Runs at different values of the pressure were performed with PBE+rVV10L in VASP in order to bring the maximum zone-centre phonon frequency without LO shift of ZrRu3C (Pm-3m) to 537 cm⁻¹, within 2 cm⁻¹. Runs can be carried out at 0, 2, 4 and 6 GPa and at no other settings.

The first calculation, at 0 GPa, gives 525 cm⁻¹. With the first run placed at the extreme setting and its value too low, all remaining candidates lay on one side. Of these, 4 GPa was calculated next and yielded 545 cm⁻¹. The last two runs define a straight line that meets the target near 2.4 GPa. The closest setting that can be used is 2 GPa, which gives 536 cm⁻¹. The result therefore agrees with the target of 537 cm⁻¹ within the tolerance, so no further runs were made. In total, three runs were required.